The aim is to identify, among 10 crystals of space group P-6m2 that contain germanium, one with a shear modulus of 61.1 GPa within 2.0 GPa. The candidates are calculated one after the other with PBEsol in the unnamed code. Earlier calculations provide the formation energy for every candidate. These values are collected in the following table.

| candidate | formation energy (eV/atom) |
|---|---|
| HfTiGe2 | -0.463 |
| SrMgGe | -0.414 |
| BaAlGe | -0.506 |
| RuMoGe | -0.192 |
| Co3Ge2 | -0.159 |
| NbRuGe | -0.434 |
| VRuGe | -0.267 |
| ZrTiGe2 | -0.491 |
| TaRuGe | -0.390 |
| Fe3Ge2 | -0.125 |

The choice is guided by a trend seen in earlier results for crystals of space group P-6m2 that contain germanium: among them, a higher formation energy mostly goes with a higher shear modulus.

1. As the first candidate, BaAlGe is taken. Its shear modulus comes out as 36.3 GPa.
2. To raise the result, a crystal with a higher formation energy is required, and TaRuGe, with -0.390 eV/atom, is selected. It gives 94.5 GPa.
3. If the last two results are joined by a straight line, the target corresponds to a formation energy of about -0.457 eV/atom. Among the remaining crystals, HfTiGe2, at -0.463 eV/atom, lies nearest. It yields 59.9 GPa.

This crystal meets the target of 61.1 GPa within the tolerance and is thus the one that was sought. The search required three runs.